At which strain along [110] under uniaxial stress does the uniaxial stress of ZrTiO4 (I-4m2) come to 3.351 GPa, within 0.300 GPa? Calculations with PBEsol in Quantum ESPRESSO 7.5 are used to answer this. Calculations are available only at the following settings: -2.4, -1.2, +1.2 and +2.4 %.

The search begins at -2.4 %, which gives -3.158 GPa. The next run uses +1.2 % and gives 1.632 GPa. This choice follows from the value so far being too low, since more stretching needs more tensile stress. On a straight line through the two latest runs, the target falls at about +2.5 %. At +2.4 %, the nearest setting, the value is 3.294 GPa. This value is acceptable, being within the tolerance, and the search concludes with three runs in all.